A screen of films with (11-20) faces that contain oxygen for a chosen minimum direct gap

Among 13 films with (11-20) faces that contain oxygen, we look for a minimum direct gap of 1.1 eV within 0.1 eV. Candidates are run one after another with r2SCAN in VASP.

Earlier calculations give the mean nearest-neighbour distance of each candidate, listed below.

```
candidate        crystal structure    film  mean nearest-neighbour distance (Å)
LuYO3(11-20)                  P3m1   3.6 Å                                2.094
Cs2O(11-20)                   R-3m  10.3 Å                                2.710
La2SO2(11-20)                P-3m1   4.0 Å                                2.345
CdGeO3(11-20)                 R-3c   5.3 Å                                1.916
KNO3(11-20)                    R3m  11.0 Å                                1.559
PbSbAsO6(11-20)               P312   7.8 Å                                1.889
Al2CO(11-20)                 P-6m2   5.2 Å                                1.924
InGaZnO4(11-20)                R3m   8.3 Å                                1.946
ZnSiO3(11-20)                  R3m   9.4 Å                                1.742
LaCuO2(11-20)                 R-3m   3.9 Å                                1.896
SrZrO2(11-20)                  R3m   5.5 Å                                2.079
LiNbO3(11-20)                  R3c   7.7 Å                                1.876
Al2O3(11-20)                   R3m   6.0 Å                                1.772
```

Earlier results for films with (11-20) faces that contain oxygen show that those with a larger mean nearest-neighbour distance mostly have a smaller minimum direct gap. This guides the choice of candidates.

Starting from LuYO3(11-20), the calculated minimum direct gap is 3.4 eV.

With the result too high, we turn to Cs2O(11-20), which has a larger mean nearest-neighbour distance (2.710 Å). Result: 1.1 eV.

Here the search ends, since this is the crystal that was looked for.